The share of Ni replaced by Pd is sought at which Ni3Pt2 (C2/m) has a lattice parameter a of 8.51 Å (tolerance 0.03 Å). Runs are done with LDA in SIESTA. The search is confined to 0, 33.3, 66.7 and 100 %, since runs are possible at these settings only.

Starting at 100 %, the result is 8.65 Å.

Setting 66.7 % was chosen next. The first run, at the end of the available range, had given a value above the target, which leaves only settings on one side. The run with 66.7 % gives 8.49 Å. That meets the target of 8.51 Å within the set tolerance, so no further runs are needed.